**Finding the biaxial strain in the (010) plane at which BN (Fmm2) reaches a given mean nearest-neighbour distance**

The mean nearest-neighbour distance of BN (Fmm2) depends on the biaxial strain in the (010) plane. We seek the setting that gives 1.4603 Å, within 0.0010 Å, using calculations with GFN1-xTB in tblite. The admissible settings for a run are -1, -0.5, 0, +0.5 and +1 %. No other values can be treated.

A first calculation at -1 % gives a value of 1.4316 Å. Because stretching a crystal usually moves its atoms apart, a result that is too low tells us on which side of the current setting to look. The next run uses -0.5 % and yields 1.4389 Å. A linear estimate from the last two results places the target near +0.97 %. We therefore run at +1 %, the nearest setting available, and obtain 1.4605 Å. This lies within the tolerance of the target, and the search ends here after three runs.